For K2LiVS4 (Fddd), the question was which biaxial strain in the (001) plane would bring the band gap to 1.538 eV, within 0.007 eV. Runs with PBEsol in GPAW 26.7.0 were made to settle it. The available settings were -2, -1, 0, +1 and +2 %, and no calculations were made between or beyond them.

We began at 0 % and obtained 1.467 eV. As the first value was too low and its trend unknown, a second run was made at -2 %, which gave 1.386 eV. Drawing a straight line through the last two results, we estimated the target at about +1.8 %. We ran at +2 %, the nearest available setting, and obtained 1.534 eV. With the result inside the tolerance around the target of 1.538 eV, the search finished after three runs.